This search looks for the share of Nb replaced by Ta that brings the density of NbP (I4_1md) to 8.930 g/cm³, to within 0.200 g/cm³, using r2SCAN calculations in VASP. Only the settings 0, 25, 50, 75 and 100 % are supported for runs.

The initial run is made at 75 % and gives 9.982 g/cm³. The result lies above the target. To find the direction, a second run at 100 % is needed, and it gives 11.169 g/cm³. The last two runs define a straight line that meets the target at about 53 %. The nearest possible setting, 50 %, yields 8.801 g/cm³. The target of 8.930 g/cm³ is met within the tolerance after three runs.

For reference, the runs described above appear below in the order of execution.

| share replaced (%) | density (g/cm³) |
|---|---|
| 75 | 9.982 |
| 100 | 11.169 |
| 50 | 8.801 |